Using UPET with PET-OMAD-S, we looked for the biaxial strain in the (0001) plane at which AlGa5In2N8 (P3m1) attains a density of 5.996 g/cm³, accepting results within 0.010 g/cm³. Runs are available at -1.6, -0.8, 0, +0.8 and +1.6 % and at no other settings.

At −1.6 %, the starting point, the result is 6.218 g/cm³. The value so far is too high. Since stretching a crystal usually lowers its density, the next run moved to −0.8 %, which gave 6.144 g/cm³. The linear estimate based on the last two runs is about +0.80 %. Running at +0.8 %, the nearest setting on offer, gives 6.002 g/cm³. This is close enough to 5.996 g/cm³ to satisfy the tolerance, and the search stops at this point.